Screening crystals that contain iron for a chosen maximum instantaneous d-shell moment

The target is a maximum instantaneous d-shell moment of 2.084 μB, within 0.020 μB. The candidates are 8 crystals that contain iron. Each run uses PBEsol+DMFT in w2dynamics 1.1.5 on the bands of Quantum ESPRESSO 7.5 on one candidate. These calculations start from structures relaxed with PBEsol. The DMFT results are for the paramagnetic state at 600 K.

Earlier calculations give the maximum lasting d-shell moment for every candidate. They are listed below.

```
candidate    structure  max. lasting moment of a d shell (μB)
AlFe7           I4/mmm                                   2.21
Fe7RhRe4Si4      P-43m                                   1.38
Fe2CoPt         I4/mmm                                   2.11
FeCo2Ni           P2/m                                   1.98
Fe5B2             C2/c                                   1.18
Fe2As2O7          C2/m                                   3.84
Al2Fe5            R-3m                                   2.20
Mn3FeIr12        Im-3m                                   1.49
```

The choice of candidates is guided by earlier results. For crystals that contain iron, those with a larger maximum lasting d-shell moment mostly have a larger maximum instantaneous d-shell moment.

The search starts with Mn3FeIr12. The result is 2.510 μB. Too high a value calls for a smaller maximum lasting d-shell moment. The next candidate is Fe5B2, at 1.18 μB. The result is 2.087 μB. This is within the tolerance. This crystal is the one sought.